### The volume per atom across crystals of space group Cm: a search for one value

Among 12 crystals of space group Cm, we look for one with a volume per atom of 12.20 Å³, within 0.70 Å³. We calculate candidates one by one with PBEsol in VASP.

For each candidate, the table gives the known mean atomic mass.

| candidate | mean atomic mass (u) |
|---|---|
| Mg3SeS2 | 36.0 |
| Al3GaPN3 | 28.0 |
| CuAg2SeC3S2N3 | 41.7 |
| FeNi3B4 | 34.4 |
| Si2Ge2Sn | 64.0 |
| CaMg2CdTe4 | 88.9 |
| Li4Sb3Br3 | 63.3 |
| Ge4TeSe2S | 76.0 |
| Al3Ga3Sb5P | 77.5 |
| AlGa4BN6 | 33.4 |
| Sn2Pb3Se4S | 120.7 |
| MgZnGe2O4 | 37.4 |

Among crystals of space group Cm, a higher mean atomic mass mostly goes with a larger volume per atom, according to earlier results. This guides our next pick. First we calculate Mg3SeS2, which gives a volume per atom of 23.66 Å³. The value is too high. Next comes Al3GaPN3, whose mean atomic mass of 28.0 u is lower, and it gives 12.68 Å³. With this crystal the search is complete after two runs, since it is the one we are looking for.